## Search for a target density among crystals of three elements

For 8 crystals of three elements, the question is which one reaches a density of 7.567 g/cm³ within 0.200 g/cm³. One candidate after another is calculated with PBEsol, using SIESTA. Known values of the mean atomic mass for all candidates appear in the table below.

| candidate | mean atomic mass (u) |
|---|---|
| Ca4Li7Al (P2/m) | 19.7 |
| Ni2AgSn (Pmm2) | 86.0 |
| Ca3SiSe (Imma) | 45.5 |
| ZnGaN2 (P-4m2) | 40.8 |
| Ba2ZnN2 (I4/mmm) | 73.6 |
| Sc2ZnSi (P4/mmm) | 45.8 |
| Co2NiSi6 (Cmcm) | 38.3 |
| MgCd3O4 (P-4m2) | 53.2 |

For crystals of three elements, earlier results indicate that the density is mostly higher where the mean atomic mass is higher. This trend guides the choice. Calculation begins with Ca3SiSe, which gives 2.502 g/cm³. A higher mean atomic mass is needed after this low result, and Ni2AgSn, at 86.0 u, is calculated next, giving 9.980 g/cm³. A linear estimate puts the target at a mean atomic mass of about 72.9 u. Of the remaining crystals, Ba2ZnN2 is nearest, at 73.6 u, and it yields 5.595 g/cm³. The search ended without a match. Based on the results gathered and the rule that guided the search, the wanted crystal was expected to have a mean atomic mass between 73.6 u and 86.0 u, yet none of the untried candidates fell within that range. The closest result was that of Ba2ZnN2, at 5.595 g/cm³.